At which biaxial strain in the (001) plane does the mean nearest-neighbour distance of In2O3 (Ia-3) reach 2.1205 Å, within 0.0010 Å? Calculations with PET-OMAD-S in UPET can answer this. Runs were possible at a fixed set of settings only. These were -3, -2, -1 and 0 %.

We start at 0 %. The result is 2.1445 Å. The search tries -2 % next and gets 2.1280 Å. The reason for this choice is simple. The value was too high, and stretching a crystal usually moves its atoms apart.

Fitting a straight line to the last two runs gives about -2.9 %. So the next run is at -3 %. It gives 2.1199 Å. That meets the target of 2.1205 Å, so the search is over.